The task is to find, among 12 crystals of space group P-4m2, one with a band gap of 3.982 eV, within 0.100 eV. Candidates are calculated one after another with HSE06 in VASP. The crystal structures used here had been relaxed beforehand with PBE.

The table gives the known mean atomic mass of every candidate.

```
candidate   mean atomic mass (u)
In2SbN                        91
ZrHf2TiO8                     52
AgInTe2                      119
Hg2SeS                       128
GeSnC14                       22
Hg2TeSe                      152
Ga4AsP3                       56
Zn2SeS                        60
Zn2TeS                        73
Cd2SeS                        84
Zr2Co2BiSb                   105
HfSiO4                        45
```

For crystals of space group P-4m2, earlier results suggest that the band gap is mostly smaller where the mean atomic mass is higher. We use this as a guide.

Zr2Co2BiSb is the first candidate. Its result is 1.419 eV. Since the result is below the target, the next candidate should have a lower mean atomic mass. We choose HfSiO4 (45 u), which gives 3.918 eV. That is within the tolerance, so the search ends with this crystal.